The target is a volume per atom of 21.642 Å³, with a tolerance of 0.600 Å³, and the candidates are 9 crystals of three elements. Their volume per atom is calculated individually with SevenNet-0 in SevenNet.

The table below gives the known mean atomic mass of every candidate.

```
candidate	structure	mean atomic mass (u)
AlGa4N5	Imm2	37.59
MnCo6Pt	P4/mmm	75.45
TaNbN2	Imm2	75.47
CoNiSi2	Pmc2_1	43.45
LaTiO3	P3m1	46.95
Al2GaCo2	P3m1	48.31
LiY2Pt	Heusler	94.96
In3TlP4	P3m1	84.09
InAuSb	P4/nmm	144.52
```

Earlier results for crystals of three elements show that those with a higher mean atomic mass mostly have a larger volume per atom. This guides the choice of the next candidate. For Al2GaCo2, the first candidate, the calculation gives 13.520 Å³. This is too low, so a crystal with a higher mean atomic mass is taken next: LiY2Pt, with a mean atomic mass of 94.96 u. It gives 22.007 Å³. The crystal thus meets the target of 21.642 Å³, and no further candidate is examined.